Which of 11 films that contain sulfur has an electron affinity of 3.12 eV, within 0.09 eV? We calculate the electron affinity candidate by candidate with r2SCAN in VASP. Before these calculations, we relax the crystal structures with PBE. The following table gives the band gap of the candidates, as obtained in earlier calculations.

| candidate | crystal structure | film | band gap (eV) |
|---|---|---|---|
| Zn2SeS(11-20) | R3m | 7.9 Å | 2.601 |
| CuAsS(010) | Pnma | 5.7 Å | 1.102 |
| PtTeS(11-20) | P3m1 | 3.8 Å | 0.812 |
| AlCuS2(110) | I-42d | 9.4 Å | 1.723 |
| BaS(110) | rock salt | 13.7 Å | 2.222 |
| Zr3S2O4(100) | – | 7 Å, S at the surface | 1.704 |
| Ca2Zn2SeS3(11-20) | P3m1 | 6.3 Å | 2.885 |
| InAgS2(110) | I-42d | 6.3 Å | 1.801 |
| MgCdS2(11-20) | P3m1 | 8.2 Å | 2.933 |
| Na2S(010) | Pnma | 10.8 Å | 2.377 |
| KSbS2(001) | C2/c | 8.9 Å | 1.680 |

Among films that contain sulfur, a larger band gap has mostly gone together with a smaller electron affinity in earlier results, and the search makes use of this. The first candidate is CuAsS(010), and its electron affinity comes out as 4.00 eV. The result lies above the target. We move to a larger band gap and choose KSbS2(001) (1.680 eV), which yields 3.16 eV. With its value inside the tolerance around the target of 3.12 eV, this crystal completes the search after two runs.